Calculations with r2SCAN in VASP are used to locate the biaxial strain in the (0001) plane at which the band gap of TiCd2SnO6 (R3) equals 2.869 eV to within 0.010 eV. Runs are available only at -1.6, -0.8, 0, +0.8 and +1.6 %.

The first run, at −0.8 %, gives 2.833 eV. The value falls short of the target. With a single point the direction is unknown, so the next run is at +0.8 %, giving 2.721 eV. A linear estimate from the last two runs puts the target near −1.31 %. The closest setting available is −1.6 %, and it yields 2.875 eV. This is within the tolerance, and the search ends.